The task: find the pressure at which the maximum zone-centre phonon frequency without LO shift of Cs2AgSbCl6 (Fm-3m) comes to 317.75 cm⁻¹, within 3.00 cm⁻¹. The runs use PBEsol in VASP. For this search, the available settings are 0, 2, 4 and 6 GPa. Values in between cannot be calculated.

Run one is at 0 GPa. It yields 268.92 cm⁻¹. At the end of the range, the first run gave a value that is too low. That leaves settings on one side only. Next is 2 GPa, which gives 295.85 cm⁻¹. By a straight line through the last two points, the target lies at about 3.6 GPa. The run at 4 GPa, the nearest setting, gives 318.38 cm⁻¹. Close enough. The target of 317.75 cm⁻¹ is reached, and the search ends after three runs.